**Selecting crystals of space group R3m by minimum direct gap**

The minimum direct gap of 11 crystals of space group R3m is calculated one by one with TPSS in VASP until one comes to 1.135 eV within 0.070 eV. Before these calculations, all structures had been relaxed with PBE. The mean atomic mass is already known for each candidate:

```
candidate    mean atomic mass (u)
Zn2TeSe                      84.3
MgScGaO4                     29.0
Al3Ga2SbAs4                  64.2
Zn3CdS4                      54.6
HfSi4C5                      35.1
Zn3Ga2O6                     39.2
Zn3CdSe4                     78.1
Al2AsP                       40.0
AlGa3As2P2                   56.0
Zn3CdTe4                    102.4
Si7SnC8                      25.7
```

In earlier results for crystals of space group R3m, those whose mean atomic mass is higher mostly have a smaller minimum direct gap. The selection follows this rule, restricted to crystals of space group R3m.

Zn3CdS4 comes first and gives 1.639 eV. Too high: the search moves to a higher mean atomic mass, choosing Al3Ga2SbAs4 (64.2 u). The result is 0.223 eV. Linear estimate: a mean atomic mass of about 58.0 u. The nearest remaining candidate, AlGa3As2P2 (56.0 u), gives 1.113 eV. This crystal is the one that was looked for. No further candidates are checked.